The target is an ionisation energy of 4.589 eV, within 0.060 eV. There are 11 films that contain selenium to choose from. Candidates are calculated one by one, using RPBE in VASP. A separate method was used for the structures. They were relaxed with PBEsol first.

The band gap of every candidate is known from earlier calculations. Here they are.

```json
[
  {"candidate": "Zn2SeS(11-20)", "crystal structure": "R3m", "film": "5.8 Å", "band gap (eV)": 2.251},
  {"candidate": "BaSeS3(001)", "crystal structure": "P2_1/m", "film": "6.8 Å", "band gap (eV)": 1.403},
  {"candidate": "Pb6SeS5(010)", "crystal structure": "C2/m", "film": "18.9 Å", "band gap (eV)": 0.162},
  {"candidate": "Pb5Te2Se2S(11-20)", "crystal structure": "R3m", "film": "8.8 Å", "band gap (eV)": 1.076},
  {"candidate": "CdPbSe2(11-20)", "crystal structure": "R-3m", "film": "8.3 Å", "band gap (eV)": 1.133},
  {"candidate": "Zn2HgSe3(100)", "crystal structure": "Imm2", "film": "8.2 Å", "band gap (eV)": 1.421},
  {"candidate": "Cd3Te2Se(110)", "crystal structure": "–", "film": "14 Å, Se at the surface", "band gap (eV)": 1.167},
  {"candidate": "Ti5Se2O8(001)", "crystal structure": "–", "film": "12 Å, Se at the surface", "band gap (eV)": 0.496},
  {"candidate": "Ge2SeS(010)", "crystal structure": "Cm", "film": "5.8 Å", "band gap (eV)": 0.569},
  {"candidate": "Pb5Se4S(110)", "crystal structure": "I4/mmm", "film": "12.1 Å", "band gap (eV)": 0.998},
  {"candidate": "SnPb2Se3(11-20)", "crystal structure": "P-3m1", "film": "8.5 Å", "band gap (eV)": 0.809}
]
```

Earlier results cover films that contain selenium. In them, the ionisation energy is mostly higher where the band gap is larger. This helps decide which candidate to try. The first candidate is Zn2HgSe3(100). Its ionisation energy comes out at 5.467 eV. The value is too high. The next crystal, Ge2SeS(010), has a smaller band gap: 0.569 eV. It gives 4.558 eV. That is close enough to 4.589 eV. So this crystal is the answer. It took two runs.